# Finding the biaxial strain in the (010) plane that gives AlGaIn6S8 (Amm2) a chosen in-plane stress

Here the task is to find the biaxial strain in the (010) plane that brings the in-plane stress of AlGaIn6S8 (Amm2) to 1.3 GPa, with a tolerance of 0.1 GPa. The runs are done with r2SCAN in GPAW. For this question I work with the settings -2.4, -1.2, +1.2 and +2.4 % only, because those are the ones at which a run can be done.

Starting at +1.2 %, I find 0.7 GPa.

I have a value that is too low. Because more stretching needs more tensile stress, the next setting to try is +2.4 %, and it yields 1.3 GPa. This is close enough to the target of 1.3 GPa, and the search ends after two runs.